A target Debye temperature among crystals of space group P3m1 that contain selenium

Using LDA in VASP 6.6.1, the Debye temperature is calculated candidate by candidate until one of the 10 crystals of space group P3m1 that contain selenium comes within 4 K of 154 K.

The table below lists the volume per atom of each candidate, taken from earlier calculations.

| candidate | volume per atom (Å³) |
|---|---|
| MgZnSe2 | 23.52 |
| CdHgTeSe | 30.58 |
| Cd6SeS5 | 24.58 |
| Zn2TeSe | 24.37 |
| Hg6TeSe3S2 | 27.89 |
| Cd2TeSe | 30.17 |
| BeCdSeS | 20.12 |
| Cd6TeSe3S2 | 27.11 |
| Pb3TeSeS | 28.31 |
| Mg3ZnSe4 | 24.46 |

Earlier results for crystals of space group P3m1 that contain selenium show that those with a larger volume per atom mostly have a lower Debye temperature. This guides the choice of candidates. A first calculation for Mg3ZnSe4 yields a Debye temperature of 247 K. Too high. The search turns to CdHgTeSe, whose volume per atom of 30.58 Å³ is larger, and finds 152 K. That makes it the crystal sought, and the search stops after two runs.